## Finding the biaxial strain in the (11-20) plane that gives CoNiPt (P3m1) a chosen density

For CoNiPt (P3m1), the density should reach 13.94 g/cm³, within 0.03 g/cm³. The biaxial strain in the (11-20) plane needed is found with EAM in LAMMPS 22 Jul 2025. The choice is limited to -1.5, 0, +1.5 and +3 %, since runs are possible only there.

At -1.5 %, the first run gives 14.38 g/cm³. So far the result is too high, and stretching a crystal usually lowers its density. The search therefore continues with 0 %, giving 14.17 g/cm³.

By a straight line through the last two points the target lies at about +1.6 %. The run at +1.5 %, nearest to it, gives 13.95 g/cm³. This meets the target of 13.94 g/cm³ within the tolerance after three runs.